Picking a crystal from crystals of space group I-42d to match a set heat capacity at 300 K

Question: which of these 8 crystals of space group I-42d reaches a heat capacity at 300 K of 24.0 J/(K·mol of atoms), within 0.3 J/(K·mol of atoms)? I answer it by calculating candidates one by one with PET-OMAD-S in UPET 0.3.1.

I start from the volumes per atom found in earlier calculations, listed here for each candidate.

| candidate | volume per atom (Å³) |
|---|---|
| CuPN2 | 9.45 |
| ZnSnP2 | 22.28 |
| Al2AsP | 21.61 |
| GaCuTe2 | 26.92 |
| GaAlAs2 | 22.84 |
| LiPN2 | 9.34 |
| In2AsP | 26.77 |
| Ga2AsP | 21.35 |

Earlier results for crystals of space group I-42d show that those with a larger volume per atom mostly have a higher heat capacity at 300 K. I use this to choose the next candidate.

I start with Al2AsP, whose heat capacity at 300 K comes out as 21.5 J/(K·mol of atoms). To bring the value up I need a larger volume per atom, so I calculate In2AsP (26.77 Å³) and find 23.3 J/(K·mol of atoms). Too low. I move to a larger volume per atom and choose GaCuTe2 (26.92 Å³), which gives 24.2 J/(K·mol of atoms). This crystal meets the requirement, and the search ends.